## Selecting among crystals of space group Cm by density

Among 10 crystals of space group Cm, one with a density of 5.4 g/cm³ is wanted, to within 0.1 g/cm³. The density is obtained for each candidate in turn with PET-MAD-S 1.6, using UPET 0.3.1.

Known values of mean atomic mass for the candidates are as follows.

```
candidate    mean atomic mass (u)
TaWMoP3                      92.3
Al4Ga2Sb5As                  77.6
AlIn4Sb2As3                  95.5
Si7Ge9                       53.1
Ge2Sn2Te3S                   99.7
Al6SbAs3P2                   47.5
LiSbSe2                      71.7
Mg5Zn3Se4S4                  47.6
Ga6Sb4AsP                    84.3
Ti2TaNbSi8                   49.5
```

In earlier results for crystals of space group Cm, a higher density was mostly found where the mean atomic mass was higher. This relation, limited to crystals of space group Cm, is used to select candidates. Beginning with TaWMoP3, the result is 10.3 g/cm³. This is too high, so the next candidate has a lower mean atomic mass: Mg5Zn3Se4S4, with 47.6 u. It gives 3.4 g/cm³. This is too low, so the next candidate has a higher mean atomic mass: LiSbSe2, with 71.7 u. It gives 4.9 g/cm³. On a straight line through the two latest results, the target corresponds to a mean atomic mass of about 79.7 u. Among the remaining candidates Al4Ga2Sb5As is nearest, with 77.6 u. Its value is 4.6 g/cm³. With Al4Ga2Sb5As the result moves the wrong way, so the mean atomic mass is only a rough guide. The search continues from here. Since the result falls short of the target, Ga6Sb4AsP is chosen next for its higher mean atomic mass of 84.3 u. Its value is 5.3 g/cm³. The search therefore ends here, after five runs, with this crystal as the answer.